Which of 15 crystals of 5 elements has an effective electron mass of 0.36 mₑ, within 0.01 mₑ? The effective electron mass is calculated with PBEsol in VASP 6.6.1, one candidate at a time. From earlier calculations, the minimum direct gap is already known for each candidate:

| candidate | structure | minimum direct gap (eV) |
|---|---|---|
| Rb3Ge3I6Br2Cl | Cm | 0.518 |
| YSc3Ga3In2N9 | P31m | 1.993 |
| KBaNbPbO6 | F-43m | 1.463 |
| HfSiGePbO8 | Imm2 | 0.714 |
| Al5In3Sb4As2P2 | Cm | 0.455 |
| Cs3RbIBrCl2 | P4/mmm | 4.121 |
| MgZn2GaInO6 | Pm | 0.890 |
| HfSiGeSnO8 | Imm2 | 1.958 |
| Ba3SrZr2Pb2O12 | I4mm | 0.685 |
| Al2GaInBN5 | R3m | 1.058 |
| CuAgHgSiS4 | I-4 | 0.393 |
| ZnAu2SiSe2S2 | C2 | 0.795 |
| KPH2SO3 | Cm | 4.696 |
| BaNaTiNbO6 | F-43m | 1.654 |
| MgSc2Al2CdO8 | Pm | 3.108 |

Among crystals of 5 elements, earlier results show that a larger minimum direct gap mostly goes with a larger effective electron mass. We use this to choose the next candidate.

The search begins with ZnAu2SiSe2S2, whose effective electron mass is 0.18 mₑ. With the value below the target, YSc3Ga3In2N9 is chosen for its larger minimum direct gap of 1.993 eV. It yields 0.56 mₑ. The last two results, joined by a straight line, point to a minimum direct gap of about 1.362 eV. Of those left, KBaNbPbO6 with 1.463 eV is nearest. It yields 0.28 mₑ. A straight line through the last two results puts the target at a minimum direct gap of about 1.614 eV. Among the candidates left, BaNaTiNbO6 comes nearest (1.654 eV), and it gives 0.47 mₑ. No untried candidate has a minimum direct gap between 1.463 eV and 1.654 eV, which is where the results so far and the search rule place the wanted crystal. With that, the search is over after four runs. The nearest value came from KBaNbPbO6: 0.28 mₑ.